At which biaxial strain in the (010) plane does the in-plane stress of IrRu3 (Pmm2) reach -12.3 GPa, within 1.0 GPa? Calculations with PBEsol in Quantum ESPRESSO 7.5 answer this. Runs are possible only at -1.5, -0.75, +0.75 and +1.5 %.

The calculation at -0.75 % comes first. It gives -6.1 GPa. So far the value is too high. Since more stretching needs more tensile stress, we move to -1.5 %. The result is -12.7 GPa. This is within the tolerance. The search ends. Exactly -12.3 GPa would follow at about -1.455 %, by interpolation between the runs.